Finding the pressure that gives B2PN (Cmm2) a desired band gap

This section seeks the pressure at which B2PN (Cmm2) attains a band gap of 0.763 eV, to within 0.040 eV, using r2SCAN+D3(BJ) as implemented in VASP. Calculations are available only at 0, 1, 2, 3 and 4 GPa, so the answer can be given only in terms of these settings.

At 0 GPa, the initial run produces 1.004 eV.

The opening run used a setting at the limit of the range, and its value turned out to be too high. This left only one side of the range open, so the search moved on to 1 GPa, where the value was 0.764 eV.

With this value inside the tolerance, the search is complete, having taken two runs in total.